For GaInAs2 (P-4m2), the biaxial strain in the (001) plane is to be found at which the volume per atom equals 27.012 Å³ within 0.040 Å³. Runs are made with revPBE in GPAW. Calculations are available only at the settings -1.5, -0.75, 0, +0.75 and +1.5 %.

Starting at 0 %, the calculation yields 27.213 Å³. Because stretching a crystal usually gives it more volume, a value that is too high indicates on which side the search should continue. Accordingly, −0.75 % is tried next, and 26.991 Å³ is obtained. The result agrees with the target, 27.012 Å³, to within the tolerance. The search is therefore stopped.